### Which biaxial strain in the (0001) plane brings the density of GaInAsP (R3m) to a set value?

Which biaxial strain in the (0001) plane gives GaInAsP (R3m) a density of 4.88 g/cm³, to within 0.02 g/cm³? Runs with PET-MAD-S 1.6 in UPET settle the question. Only the settings -2.4, -1.2, 0, +1.2 and +2.4 % are available for runs.

Run one uses 0 % and returns 4.97 g/cm³. So far the result is too high. We know that stretching a crystal usually lowers its density. This tells us which side to search, and the next run uses +2.4 %, which gives 4.80 g/cm³.

A straight line through the two latest points meets the target at roughly +1.3 %. At +1.2 %, the nearest setting, the result is 4.88 g/cm³. This lies within the tolerance, so the search stops.